The aim was to find the number of layers for which MoS2 (P6_3/mmc) has an electron affinity of 4.30 eV, to a tolerance of 0.01 eV. Calculations were carried out with r2SCAN+rVV10 in VASP 6.6.1. Structural relaxation had been performed separately, using PBE+D3(BJ), before the properties were calculated. Runs are available at 1, 2, 3 and 4 layers and at no other settings.

The first run was performed at 1 layer and gave 4.23 eV.
An extreme setting was used for the first run, and its value fell short of the target. The remaining candidates therefore all lay to one side of it. Moving to 2 layers gave 4.30 eV.
The result is within the tolerance, and no further runs were needed. In total the search took two runs.